Using PBEsol in FLEUR, the minimum direct gap was calculated for one candidate at a time, to find which of 11 crystals of three elements reaches 3.3 eV, within 0.1 eV. The geometries used here come from an earlier relaxation with r2SCAN, not with the method that produced the tabulated values. The mean atomic mass of every candidate is already known and is listed below.

| candidate | mean atomic mass (u) |
|---|---|
| GaAgO2 (R-3m) | 52.4 |
| ZnCdTe2 (P3m1) | 108.2 |
| NaSnN (P6_3mc) | 51.9 |
| Pb3SeS2 (P-3m1) | 127.4 |
| ZnCd3Te4 (Cm) | 114.1 |
| Cs2Pb2O3 (R-3m) | 104.0 |
| NbInO4 (P2/c) | 45.3 |
| LaOF (R-3m) | 58.0 |
| CsAgO (I4/mmm) | 85.6 |
| Hf2GeO6 (Immm) | 58.4 |
| ZnSn2O3 (C2/m) | 58.5 |

Earlier results for crystals of three elements show that those with a higher mean atomic mass mostly have a smaller minimum direct gap. This guides the choice of the next candidate.

1. Starting with ZnCdTe2, the calculated minimum direct gap is 0.6 eV.
2. That is too low, so a crystal with a lower mean atomic mass comes next: NbInO4, with a mean atomic mass of 45.3 u. It gives 3.3 eV.

That matches the target of 3.3 eV, and the search ends with this crystal.